Which of these 10 crystals of two elements has a net spin moment per atom of 0.66 μB, within 0.10 μB? I calculate the net spin moment per atom one candidate at a time, with r2SCAN+D3(BJ) in VASP.

Each candidate's density of states near the Fermi level, taken from earlier calculations, is shown below.

```
candidate         DOS within 0.2 eV of the Fermi level (states/eV per atom)
GdP (rock salt)                                                         0.1
CoO2 (CdI2 type)                                                        0.7
MoO2 (rutile)                                                           0.2
VTe2 (P6_3/mmc)                                                         0.2
GdAs (rock salt)                                                        0.1
CuF (I4/mmm)                                                            0.5
VTe2 (CdI2 type)                                                        0.7
VS2 (P6_3/mmc)                                                          0.2
MoO2 (I4_1/amd)                                                         0.3
GdN (rock salt)                                                         0.0
```

Earlier results for crystals of two elements show that those with a higher density of states near the Fermi level mostly have a smaller net spin moment per atom. I use this to choose candidates. I begin with VTe2 (CdI2 type) and get a net spin moment per atom of 0.43 μB. Too low a result was obtained, and the next candidate, CuF, was picked for its lower density of states near the Fermi level of 0.5 states/eV per atom. Its result is 0.04 μB. Against expectation, CuF ends up further from the target. Other things besides the density of states near the Fermi level matter. I carry on. We are below the target, so we go to MoO2 (I4_1/amd), whose density of states near the Fermi level is lower at 0.3 states/eV per atom. This gives 0.67 μB. This crystal fits, which ends the search.